Question: at which biaxial strain in the (0001) plane does the density of Si2GeSn (P-6m2) reach 4.134 g/cm³, within 0.010 g/cm³? Calculations with PBEsol in GPAW answer it. Runs are available only at -1.2, 0, +1.2 and +2.4 %.

At 0 %, the first run gives 4.296 g/cm³. Current value: too high. It is known that stretching a crystal usually lowers its density. That points to +1.2 %, which gives 4.215 g/cm³. A linear estimate from the last two runs puts the target at about +2.4 %. The next run is at +2.4 %, the nearest setting. Result: 4.137 g/cm³. This meets the target of 4.134 g/cm³. No further runs.